For K2SnCl6 (Fm-3m), the biaxial strain in the (001) plane required to bring the density to 2.763 g/cm³, within 0.005 g/cm³, was established by a series of PBEsol calculations with GPAW 26.7.0. Only the settings -2, -1, 0, +1 and +2 % could be sampled in the calculations.

A value of 2.845 g/cm³ resulted from the initial run at -2 %. The value obtained so far was too high. Since stretching a crystal usually lowers its density, the search moved to 0 %, which gave 2.787 g/cm³. Linear estimation from the last two runs gives approximately +0.8 %. The calculation was therefore performed at +1 %, the nearest setting available, and gave 2.761 g/cm³. This is within the tolerance, and the search was therefore ended.